Which biaxial strain in the (0001) plane brings the minimum direct gap of Si7Ge (R3m) to 1.388 eV, within 0.030 eV? Calculations with AM05, done in SIESTA 5.4.2, settle this. These calculations start from structures relaxed with another method, PBEsol. The available settings are -1.6, -0.8, 0, +0.8 and +1.6 %. No other setting can be run.

First run at 0 %. Result: 1.277 eV. The result lies below the target. A second run at -0.8 % is needed to find the direction. It gives 1.395 eV. This lies within the tolerance. The search is complete after two runs. Interpolation between the runs puts exactly 1.388 eV at about -0.753 %.